At which pressure does the volume per atom of ZrTiO4 (R-3m) reach 9.927 Å³, within 0.010 Å³? Calculations with PBEsol in VASP are used to find it. Calculations are limited to 0, 1.5, 3 and 6 GPa.

Run 1, at 0 GPa: 9.987 Å³.

The search moves to 1.5 GPa, because the value is too high and pressure lowers the volume per atom. At 1.5 GPa the result is 9.930 Å³.

That meets the target of 9.927 Å³. Search complete.